For Na9Ga4 (Cmcm), which biaxial strain in the (001) plane brings the volume per atom to 25.1 Å³, within 0.1 Å³? We calculate it with PBEsol, using the unnamed plane-wave code. Any run has to use one of -4.5, -3, -1.5 and 0 %. Settings in between are not available.

The first calculation is at 0 %, and it gives 25.8 Å³. The value so far is too high. Since stretching a crystal usually gives it more volume, the next setting to try is -3 %, and it gives 24.5 Å³.

A straight line through the last two runs reaches the target at about -1.6 %. The nearest available setting is -1.5 %, and it gives 25.1 Å³. That is within the tolerance, so the search stops here.